At which biaxial strain in the (001) plane does the mean nearest-neighbour distance of TaNbO5 (Pm) reach 1.9094 Å, within 0.0020 Å? Calculations with PBEsol in VASP answer this. We can run at -1.5, -0.75, 0, +0.75 and +1.5 %. No other settings are possible.

We start at 0 %. The result is 1.9233 Å. The value so far is too high. We know that stretching a crystal usually moves its atoms apart. This points to -0.75 % as the next setting. It gives 1.9104 Å. This falls within the tolerance of the target value, 1.9094 Å. The search ends after two runs.